We want to find, among 9 crystals of space group P3m1 that contain nitrogen, one whose longitudinal speed of sound is 8.255 km/s to within 0.200 km/s. Each candidate is calculated in turn with PET-MAD-S 1.6 in UPET 0.3.1. Earlier calculations give the volume per atom for every candidate, as listed in the following table.

| candidate | volume per atom (Å³) |
|---|---|
| MgSiN2 | 10.797 |
| AlGaB2N4 | 8.395 |
| MgSnN2 | 14.088 |
| Al6SbAs3N2 | 19.186 |
| HgSnPN | 21.064 |
| MgGeN2 | 11.956 |
| TiMo3CN3 | 10.068 |
| Sc2AlGa3N6 | 9.813 |
| Ti2MoCN2 | 9.915 |

For crystals of space group P3m1 that contain nitrogen, a larger volume per atom mostly goes with a lower longitudinal speed of sound, as earlier results show. We use this to choose among the candidates.

A first calculation for TiMo3CN3 yields a longitudinal speed of sound of 7.617 km/s. The result is too low. Following the rule of thumb, we pick AlGaB2N4, which has a smaller volume per atom of 8.395 Å³, and obtain 10.218 km/s. From a linear estimate based on the last two candidates, a volume per atom of about 9.658 Å³ should meet the target. The nearest remaining crystal is Sc2AlGa3N6, with 9.813 Å³, and its result is 8.548 km/s. The last two results, taken along a straight line, point to a volume per atom of about 10.062 Å³. Among those left, Ti2MoCN2 with 9.915 Å³ is nearest, and it gives 8.224 km/s. That settles the search: this crystal is the one that was looked for.